## Searching crystals that contain indium for a crystal with a target formation energy

I wanted to find which of 13 crystals that contain indium has a formation energy of -3.35 eV/atom, within 0.07 eV/atom, calculating the formation energy for one candidate at a time with LDA in ABINIT.

The candidates and their known mean atomic mass are as follows.

\begin{tabular}{lrr}
\hline
candidate & structure & mean atomic mass (u) \\
\hline
InAlN2 & P-6m2 & 42 \\
ScAlIn2N4 & R-3m & 45 \\
InIrP & half-Heusler & 113 \\
InNiSn & half-Heusler & 97 \\
GaIn2BiO6 & R3 & 60 \\
In2CO & P-6m2 & 64 \\
YSc2In2N5 & Imm2 & 48 \\
Al2InSbP2 & I-4m2 & 59 \\
In4SbP3 & P-43m & 84 \\
In3SbAs2 & I-4m2 & 103 \\
YSc2InO6 & R3 & 39 \\
AlIn3B2N6 & P31m & 40 \\
YInCu2 & Heusler & 83 \\
\hline
\end{tabular}

To choose among the candidates, I rely on earlier results for crystals that contain indium, which show that those with a higher mean atomic mass mostly have a higher formation energy.

My first calculation was for In3SbAs2. It gave -0.15 eV/atom. To bring the value down, I picked AlIn3B2N6, with a lower mean atomic mass (40 u), and got -0.41 eV/atom. Since the value exceeds the target, I took YSc2InO6, whose mean atomic mass is lower at 39 u. The result was -3.39 eV/atom. This is the crystal the search was meant to find, and no further candidates need checking.